For NaI (rock salt), we look for the pressure at which the band gap equals 3.68 eV to within 0.01 eV. Each run uses PBEsol in VASP 6.6.1. The setting can take the values 0, 0.5, 1, 1.5 and 2 GPa, and runs at intermediate settings are not possible.

At 0 GPa, the first result is 3.60 eV.

Run one was made at the edge of the available settings. Its value was too low, which leaves settings on one side only. Setting 1 GPa comes next and gives 3.75 eV.

Drawing a straight line through the last two points gives about 0.53 GPa. The nearest setting we can use, 0.5 GPa, yields 3.68 eV.

This is within the tolerance, so the search stops here.